Pressure required for a given lattice parameter c of Li2TiMoO6 (P4/mmm)

Calculations with PBE in VASP 6.6.1 are used to find the pressure that brings the lattice parameter c of Li2TiMoO6 (P4/mmm) to 7.4872 Å within 0.0100 Å. Only the following settings can be evaluated: 0, 5, 10 and 20 GPa.

The first run, at 0 GPa, gives 7.7390 Å. At this stage the result is too high. It is known that pressure usually shortens the lattice parameters. The search therefore moves to 5 GPa, where the value is 7.6646 Å. The linear estimate based on the last two runs is approximately 16.9 GPa. The closest setting that can be used is 20 GPa, and it yields 7.4882 Å. This meets the tolerance, and the search is complete after three runs.